The question considered is which thickness of a film with (110) faces brings the surface energy of CdS (rock salt) to 0.727 J/m², with a tolerance of 0.003 J/m². It is answered by PET-OMAD-S calculations in UPET 0.3.1. The search is restricted to the computed settings, namely 5.7, 9.5, 13.3 and 17.2 Å.

The search begins at 5.7 Å, where the result is 0.813 J/m². A value that is too high at the outermost setting leaves only one direction open. This was the outcome of the first run, and the search continued with 13.3 Å, which gave 0.726 J/m². As the result falls within the tolerance, the search is complete.